**Adjusting biaxial strain in its plane to reach a set minimum direct gap for PtS2 (single layer)**

The aim is to find the biaxial strain in its plane at which the minimum direct gap of PtS2 (single layer) comes to 1.52 eV, within 0.02 eV, using PBE calculations in CP2K 2026.2. Calculations can be carried out only at the following settings: 0, +1.2, +2.4 and +4.8 %.

The search starts at +1.2 %, which gives 1.84 eV.

Too high so far. With only one run the direction is unknown, so +4.8 % is tried next and gives 1.52 eV.

This is within the tolerance of the target, and the search ends.